# Finding the pressure that gives K4Cd2CS2 (P4/mmm) a chosen mean nearest-neighbour distance

The target is a mean nearest-neighbour distance of 2.8858 Å for K4Cd2CS2 (P4/mmm), with a tolerance of 0.0030 Å. Runs with PBE in SIESTA are made at different values of the pressure until it is met. Runs can be carried out at 0, 0.5, 1, 1.5 and 2 GPa, and at no other setting.

Starting at 0 GPa, the calculation returns 2.9017 Å. So far the value is too high. The relevant fact is that pressure usually brings the atoms closer together. Accordingly, 0.5 GPa is tried next. Its result is 2.8874 Å. This meets the target of 2.8858 Å within the tolerance. Two runs were needed in total.